Which of 12 crystals that contain copper has a transverse speed of sound of 1.59 km/s, within 0.04 km/s? The transverse speed of sound is calculated for one candidate at a time with PET-MAD-S 1.6 in UPET.

The table below lists the volume per atom of each candidate, taken from earlier calculations.

| candidate | volume per atom (Å³) |
|---|---|
| CdCu2SnTe4 (Aem2) | 30.5 |
| Cu3Ag2PdSn2 (Pm) | 15.9 |
| CuInS2 (Pmn2_1) | 21.3 |
| CuIr2W (P4/mmm) | 14.0 |
| CuBr (zinc blende) | 22.5 |
| MgCu2PbTe4 (I-4) | 31.0 |
| CuAgBr2 (R3m) | 25.9 |
| LuCdCuAs2 (P3m1) | 21.5 |
| ScCu2IN2 (P-6m2) | 14.4 |
| GaCuTeS (Cc) | 22.7 |
| Cu2AgSbSe4 (I-42m) | 24.2 |
| ZnCu6 (R-3m) | 11.8 |

In earlier results for crystals that contain copper, those with a larger volume per atom were mostly the ones with a lower transverse speed of sound. This is used to pick the next candidate. The search begins with Cu3Ag2PdSn2, which gives 1.70 km/s. Too high. Moving to a larger volume per atom, the next choice is CuInS2 (21.3 Å³), which yields 2.16 km/s. Contrary to the rule of thumb, the result for CuInS2 is further from the target. The volume per atom alone does not settle the matter, and the search proceeds. Since the result is too high, the next candidate has a larger volume per atom. CdCu2SnTe4, with 30.5 Å³, gives 1.60 km/s. Since the result falls within the tolerance of the target, this crystal is the answer and the search ends.